Which of 11 crystals that contain tin has an elastic constant C44 of 13.03 GPa, within 2.00 GPa? To find out, the elastic constant C44 is calculated with PET-MAD-S 1.6 in UPET for one candidate at a time.

We begin from the mean nearest-neighbour distance of the candidates, taken from earlier calculations and given in the table that follows.

```
candidate	structure	mean nearest-neighbour distance (Å)
Ni3Sn2P2	R-3m	2.339
Si3Sn	P-4m2	2.440
K2SnI6	Fm-3m	3.141
Cs2GeSnBr6	P4/mmm	3.032
NaSnSb	P6_3mc	3.022
RbSnAs	P6_3mc	2.966
SiGe4Sn	P3m1	2.467
CuAg2Sn	P3m1	2.747
TiPdSn	half-Heusler	2.674
BeAg2SnS4	I-4	2.268
HgSnPb2Te4	P4/mmm	3.177
```

The search is guided by a trend seen in earlier results for crystals that contain tin, namely that those with a larger mean nearest-neighbour distance mostly have a lower elastic constant C44.

1. For Si3Sn, the first candidate, the calculation yields 52.08 GPa.
2. To bring the value down, the next candidate is K2SnI6, with a larger mean nearest-neighbour distance, namely 3.141 Å. Its result is 7.55 GPa.
3. A straight line through the last two results puts the target at a mean nearest-neighbour distance of about 3.055 Å. Of the candidates left, Cs2GeSnBr6 comes nearest, at 3.032 Å, and it gives 8.09 GPa.
4. Since the value is too low, we choose RbSnAs, which has a smaller mean nearest-neighbour distance of 2.966 Å. The calculation yields 17.17 GPa.
5. A linear estimate based on the last two points places the target at a mean nearest-neighbour distance of roughly 2.996 Å. We therefore calculate NaSnSb, whose mean nearest-neighbour distance of 3.022 Å is closest, and obtain 14.40 GPa.

This is close enough to the target of 13.03 GPa, so this is the crystal we set out to find.